For LaSnO (P4/nmm), the share of Sn replaced by Pb that gives a lattice parameter a of 4.039 Å, within 0.004 Å, is sought with PBEsol calculations in the unnamed code. The search is limited to runs at 0, 25, 50, 75 and 100 %.

Starting at 25 % gives 4.060 Å. The value exceeds the target, and the right direction is not yet clear. At 50 %, the result is 4.079 Å. Wrong direction. The next run, at 0 % on the other side, gives 4.040 Å. This is within tolerance of the target, 4.039 Å, and the search ends after three runs.